Calculations with SevenNet-0 in SevenNet are carried out at several values of the strain along [001] under uniaxial stress until the uniaxial stress of WBi2O6 (Aea2) lies within 0.200 GPa of 1.690 GPa. Runs can be performed only at -1.6, -0.8, +0.8 and +1.6 %.

At -1.6 %, the starting point, the result is -2.106 GPa. The search has so far produced a value that is too low. Because more stretching needs more tensile stress, it proceeds to +0.8 %, where the result is 0.924 GPa. The straight line through the two most recent results meets the target at about +1.41 %. The nearest possible setting is +1.6 %, and it gives 1.803 GPa. The result meets the target within the tolerance, and the search stops here, after three runs.

The complete sequence of runs is tabulated below.

| strain (%) | uniaxial stress (GPa) |
|---|---|
| -1.6 | -2.106 |
| 0.8 | 0.924 |
| 1.6 | 1.803 |